### Target mean nearest-neighbour distance within crystals of four elements

This search goes through 12 crystals of four elements looking for a mean nearest-neighbour distance of 1.8405 Å (tolerance 0.0200 Å). Each candidate is calculated on its own, using PET-MAD-S 1.6 in UPET.

The mean atomic mass of each candidate is already known:

| candidate | structure | mean atomic mass (u) |
|---|---|---|
| LiLaCu2P2 | P-3m1 | 55.8 |
| NaYAg5Ir5 | Cmm2 | 134.4 |
| InBPN | Cm | 42.7 |
| GaCuAsBr | R3m | 72.0 |
| TiTaNb2N4 | P3m1 | 58.8 |
| KTlPb2I6 | P4/mmm | 141.9 |
| Ga2CuAuS4 | I-4 | 66.0 |
| LuSbN2F2 | P-4m2 | 60.5 |
| ZrNbCN | P3m1 | 52.5 |
| TiAlCuW | F-43m | 80.6 |
| Ni2PdPtSi4 | Pm | 66.4 |
| Hf2Ti2CN3 | Pmm2 | 63.3 |

Earlier results for crystals of four elements show that those with a higher mean atomic mass mostly have a larger mean nearest-neighbour distance, which helps pick the next candidate.

1. We started with ZrNbCN. Its mean nearest-neighbour distance comes out at 2.2546 Å.
2. The last result is above the target, so the search moves to a lower mean atomic mass. InBPN, with 42.7 u, gives 1.8488 Å.

So this crystal is the one the search was after. Done after two runs.